This search looks among 12 crystals that contain niobium for one whose density of states near the Fermi level equals 0.694 states/eV per atom, within 0.040 states/eV per atom. Candidates are calculated one after the other with PBEsol in SIESTA. The calculations start from structures that were relaxed earlier with r2SCAN. The candidates are listed below together with their mean atomic mass, which does not need to be calculated.

```
candidate,structure,mean atomic mass (u)
Ta2NbRu4W,P4mm,130.37
NbMoSiC,R3m,57.24
Hf5NbC3,P31m,113.49
TiTaNb2C2,P3m1,73.11
NbS,NiAs type,62.48
Nb6AlGa,Pm-3,81.77
TiNbN2,P4/mmm,42.20
NbCoCu,Imma,71.80
NbSi2C3,I-4m2,30.85
NbCo6Mo,P-6m2,67.81
NbAlRhMo,P4mm,79.69
NbV5C3,P31m,42.63
```

The choice of candidates is guided by earlier results for crystals that contain niobium: there, a higher mean atomic mass mostly comes with a higher density of states near the Fermi level.

The first calculation is for Nb6AlGa. Its density of states near the Fermi level comes out as 1.439 states/eV per atom. Because the value is too high, the search turns to NbSi2C3, which has a lower mean atomic mass (30.85 u). The calculation gives 0.426 states/eV per atom. By a straight line through the two latest results, the target lies near a mean atomic mass of 44.32 u. So next is NbV5C3, at 42.63 u: 0.534 states/eV per atom. The last two results, joined by a straight line, meet the target at a mean atomic mass of about 60.08 u. Of the remaining crystals, NbS (62.48 u) is closest. It gives 0.670 states/eV per atom. This value matches 0.694 states/eV per atom within the tolerance, so this crystal is the one that was looked for.